Finding the strain along [0001] under uniaxial stress at which C (P6_3/mmc) reaches a target volume per atom

Target: a volume per atom of 5.589 Å³ for C (P6_3/mmc), within 0.006 Å³. Setting to vary: strain along [0001] under uniaxial stress. Each value is calculated with PBEsol in VASP. The available settings are -0.8, 0, +0.8 and +1.6 %. No other values can be run.

The search begins at 0 %, where the value is 5.629 Å³. The current result is too high. We know that stretching a crystal usually gives it more volume. So we move to -0.8 %. The result there is 5.587 Å³.

The result lies within the tolerance, so the search is over. To hit 5.589 Å³ exactly, the setting would be about -0.762 %. This is an interpolation between the runs.